**Minimum direct gap of Y2ScAlO6 (R-3) as a function of strain along [0001] under uniaxial stress**

We look for the strain along [0001] under uniaxial stress at which Y2ScAlO6 (R-3) has a minimum direct gap of 4.47 eV, within 0.02 eV. The runs use PBEsol in FLEUR MaX-R8.1. Admissible settings: -1.6, -0.8, 0, +0.8 and +1.6 %. No intermediate values can be computed.

A first calculation at 0 % returns 4.39 eV. The value is too low, and the direction is not yet known. A second run at +1.6 % gives 4.54 eV. A straight line through the last two runs reaches the target at about +0.85 %. The nearest available setting is +0.8 %, which gives 4.47 eV. The tolerance is met, so no further run is needed.